Which of 15 crystals of 5 elements has a transverse speed of sound of 2.9 km/s, within 0.1 km/s, is examined here with PET-OMat-S in UPET, the transverse speed of sound being calculated for one candidate at a time.

Known values of the mean atomic mass for the candidates are collected in the following table.

| candidate | structure | mean atomic mass (u) |
|---|---|---|
| AlGaIn2AsP3 | Pmm2 | 62 |
| Al2GaIn5Sb2P6 | Fmm2 | 70 |
| Hf2TaNbCN3 | P4mm | 86 |
| ZrTi2TaSi6Ge2 | C2 | 57 |
| Al3Ga2In3As2P6 | P1 | 56 |
| Sc2Al2GaInN6 | Cm | 34 |
| Cr2PbAs2H2O10 | C2/m | 37 |
| CaScBiTe2Se2 | P2/m | 101 |
| ZnCuAgSiTe4 | I-4 | 97 |
| YSc3AlInN6 | Cm | 37 |
| Al5Ga2InAs2N6 | Imm2 | 39 |
| AlGaIn2BSb5 | C2 | 95 |
| Cd2Ge2Bi2AsP | C2 | 112 |
| RbKLiInCl6 | F-43m | 46 |
| AlGaIn2Sb3As | Pmm2 | 96 |

Earlier results for crystals of 5 elements show that those with a higher mean atomic mass mostly have a lower transverse speed of sound. This trend was used to guide the choice of candidates.

The first candidate is Cd2Ge2Bi2AsP, for which a transverse speed of sound of 1.6 km/s is obtained.

This result is too low, so a crystal with a lower mean atomic mass is taken next: Al2GaIn5Sb2P6, with a mean atomic mass of 70 u. It gives 2.6 km/s.

A straight-line estimate through the latest two results gives a mean atomic mass of about 57 u. Of the candidates not yet calculated, ZrTi2TaSi6Ge2 lies nearest, at 57 u, and yields 4.0 km/s.

A straight line through the last two results places the target at a mean atomic mass of about 67 u. Of the remaining candidates, AlGaIn2AsP3 comes nearest (62 u) and gives 2.9 km/s.

This crystal meets the target within the tolerance and is thus the one being looked for.